Search among 13 crystals that contain tin for one with a minimum direct gap of 4.243 eV, with a tolerance of 0.200 eV. The minimum direct gap of each candidate is calculated in turn, with HSE06 in VASP. No relaxation was part of these runs. The structures had already been relaxed with r2SCAN. The mean atomic mass of each candidate is already known and is listed below.

```
candidate	structure	mean atomic mass (u)
Sr2TiSnO6	Pmm2	43.8
MoSnS4	I-4	57.1
Hf2Sn2SeS7	Cm	74.8
Zr2GeSnO8	I-4	41.8
TiSnO3	P2_1/m	42.9
GeSnO4	Cmmm	42.6
SiGe4Sn	P2_1	72.9
Si4GeSn	P3m1	50.6
TiPtSn2Se8	C2/m	92.7
HfSnPb2O6	C2/m	80.8
SnO2	P3_121	50.2
SnSiO4	P-6m2	35.1
BaSrSn	half-Heusler	114.6
```

Within crystals that contain tin, earlier results mostly pair a higher mean atomic mass with a smaller minimum direct gap. The selection follows this. Starting with MoSnS4, the result is 0.356 eV. The result lies below the target, so the search moves to a lower mean atomic mass. SnSiO4, at 35.1 u, gives 4.715 eV. The two most recent results, joined by a straight line, point to a mean atomic mass of roughly 37.5 u. Zr2GeSnO8, with 41.8 u, is the nearest remaining candidate, and its calculation gave 5.451 eV. Against expectation, Zr2GeSnO8 lands further from the target. Clearly mean atomic mass is not the only factor, and the search continues. With the value too high, SnO2 comes next for its higher mean atomic mass of 50.2 u, and it gives 3.431 eV. A linear estimate from the last two results places the target near a mean atomic mass of 46.8 u. The closest remaining candidate is Sr2TiSnO6 (43.8 u), which gives 4.195 eV. That matches the target within tolerance, and the search ends with this crystal.